This section describes a search for the biaxial strain in the (0001) plane at which the calculated volume per atom of HfS2 (CdI2 type) equals 22.9 Å³ within 0.1 Å³. All runs used PET-MAD-S 1.6+D3(BJ) as implemented in UPET. Runs are available at 0, +0.8, +1.6 and +2.4 % and at no other settings.

Starting at 0 %, we obtain 22.4 Å³. The current value is too low. As stretching a crystal usually gives it more volume, the appropriate next setting is +1.6 %, and this yields 22.9 Å³. With the target of 22.9 Å³ now matched within the tolerance, the search ends after two runs.